At which biaxial strain in the (110) plane does Sr2ZrTiO6 (I4/m) attain a minimum direct gap of 2.686 eV (tolerance 0.010 eV)? This is addressed with PBE calculations performed in VASP 6.6.1. Calculations are available only at the following settings: -3, -1.5, 0, +1.5 and +3 %.

An initial run at -3 % gives 2.758 eV. With the first result, obtained at the end of the range, exceeding the target, the remaining candidates all lie on one side. 0 % follows and yields 2.639 eV.

Taking the last two results as linear gives about -1.2 % for the target. The nearest available setting is -1.5 %, with 2.691 eV. The target of 2.686 eV is thus reached within tolerance after three runs.